### Screening crystals of four elements by formation energy

Among 14 crystals of four elements I want to find one with a formation energy of -1.983 eV/atom, within 0.100 eV/atom. The formation energy is computed with SevenNet-l3i5 in SevenNet 0.13.0 for one candidate after another. Here is the mean nearest-neighbour distance of each candidate, as found in earlier calculations.

```
candidate	structure	mean nearest-neighbour distance (Å)
CdFeCoPb	P4mm	2.7464
Hf8Al4CN3	P-3m1	2.4242
RbKGeF6	P3m1	2.0873
LaAl2Cu3O6	C2/m	1.9180
Ca2SnPbO6	P4/mmm	2.2163
HfGeSn2O8	Pm	2.0068
YScGaN3	Imm2	2.2088
Li2Al3AuO6	C2/m	1.8983
ZnGeSeC	I2_12_12_1	2.1324
Ba2ZrSnSe6	P4/mmm	2.8459
Sr3Ti2PbO9	P4/mmm	2.1473
AlInBiP	P3m1	2.5415
TaNbAg2O6	R3	2.0418
LaScAl2O6	P4/mmm	2.0126
```

Earlier results for crystals of four elements show that those with a larger mean nearest-neighbour distance mostly have a higher formation energy. I use this to guide my choice.

For Li2Al3AuO6, the first candidate, I find -2.348 eV/atom.

The result is too low. The next candidate should have a larger mean nearest-neighbour distance, so I take HfGeSn2O8, with 2.0068 Å, and obtain -2.021 eV/atom.

This is close enough to the target of -1.983 eV/atom, so I stop here with this crystal after two runs.